We want the mean nearest-neighbour distance of ScZnInO4 (R3m) to come to 2.0479 Å, within 0.0010 Å, and ask which biaxial strain in the (0001) plane achieves this. The answer comes from PBE calculations in VASP 6.6.1. Only the settings -1, 0, +1 and +2 % are open to calculation, and no values in between can be tried.

Our first calculation is made at +1 %. It gives 2.0627 Å.

So far the value is too high. Physics gives a clear hint here: stretching a crystal usually moves its atoms apart. Following that hint, we move to 0 % and obtain 2.0553 Å.

The last two points, joined by a straight line, reach the target at about −1.0 %. At −1 %, the nearest setting, the result is 2.0477 Å.

We have our answer: −1 %, giving 2.0477 Å. It took three runs to get there.